**The biaxial strain in the (0001) plane at which Sb2TeSe2 (R-3m) reaches a given density**

Question: at which biaxial strain in the (0001) plane does the density of Sb2TeSe2 (R-3m) reach 6.20 g/cm³, within 0.01 g/cm³? Calculations with PBE+D3(BJ) in VASP answer it. The set of possible settings is fixed. It consists of 0, +1, +2 and +3 %.

Start at 0 %. Result: 6.31 g/cm³. Because stretching a crystal usually lowers its density and the current value is too high, the next setting to try is +1 %. This yields 6.25 g/cm³. By a linear estimate the target lies near +1.8 %. The nearest setting available is +2 %. Result: 6.20 g/cm³. The result is close enough to the target 6.20 g/cm³. No further run is needed.

For reference, all runs are shown below in order of execution.

```json
[
  {"strain (%)": 0, "density (g/cm³)": 6.31},
  {"strain (%)": 1, "density (g/cm³)": 6.25},
  {"strain (%)": 2, "density (g/cm³)": 6.20}
]
```